In this example we wanted to know at which biaxial strain in the (001) plane the strain normal to the plane of Fe5Co2 (Fmmm) reached −0.9 %, within 0.2 %. We answered this with PBE calculations in the unnamed code. We could only run calculations at -2.4, -1.2, +1.2 and +2.4 %, so we limited the search to these settings.

The first run, at −1.2 %, gave 0.8 %. We were too high at this stage. Since a crystal that is stretched in a plane usually gets thinner across it, we moved to +2.4 %, on the side that should correct this. That run gave −1.8 %. The last two runs defined a straight line, which met the target at about +1.2 %. We chose +1.2 % as the nearest setting, and it gave −0.9 %. That result fell within the tolerance of the target, and we ended the search after three runs.